This search looks for the biaxial strain in the (001) plane that gives CeRu2Si2 (I4/mmm) a volume per atom of 16.71 Å³. The tolerance is 0.02 Å³. Each run uses r2SCAN in VASP. Only -1.5, -1, -0.5 and 0 % can be used. Other settings are not available for runs.

At 0 %, the first calculation gives 16.93 Å³.

So far the result is too high. Since stretching a crystal usually gives it more volume, the search moves to -1 %. That run gives 16.72 Å³.

That is close enough to 16.71 Å³. No further runs are needed.